### Locating the pressure at which Li2S (antifluorite) attains a required density

The aim here is to find the pressure for which Li2S (antifluorite) has a density of 1.86 g/cm³, to within 0.02 g/cm³. Calculations were carried out with the chgnet package at the CHGNet 0.3.0 level. Runs are available at 0, 3, 6 and 12 GPa and at no other settings.

The first run, at 0 GPa, gives 1.65 g/cm³.

Because pressure raises the density, a result that is too low points towards 6 GPa. The calculation at that setting gives 1.87 g/cm³. This lies within the tolerance, and the search ends here.